Which of 11 crystals that contain tin had a mean nearest-neighbour distance of 3.0020 Å, within 0.0400 Å? To find out, we calculated the mean nearest-neighbour distance of one candidate at a time, using PBE+D3 in CP2K.

The mean atomic mass of each candidate was known beforehand and is listed below.

```
candidate,structure,mean atomic mass (u)
MgSnSb2,Ima2,96.63
GeSnPb5C5,Cm,107.28
MgSn3,P6_3/mmc,95.11
Si7SnC8,P3m1,25.71
GeSn2C,R3m,80.52
SiGeSn2,Pm,84.53
SnO2,Pa-3,50.24
Sn3PbO8,Immm,57.61
SiGe2SnO8,Pmmm,35.00
Si2GeSnS8,Pmmm,42.00
Si2Ge3Sn2C,Pm,65.44
```

Among crystals that contain tin, a higher mean atomic mass had mostly gone together with a larger mean nearest-neighbour distance in earlier results. This pattern helped us decide which candidate to try.

Our first calculation was for SiGe2SnO8, which gave 1.8818 Å.

Too low. We moved to a crystal with a higher mean atomic mass and chose MgSnSb2, at 96.63 u. Its result was 2.9875 Å.

That was close enough, and we had found the crystal we were after.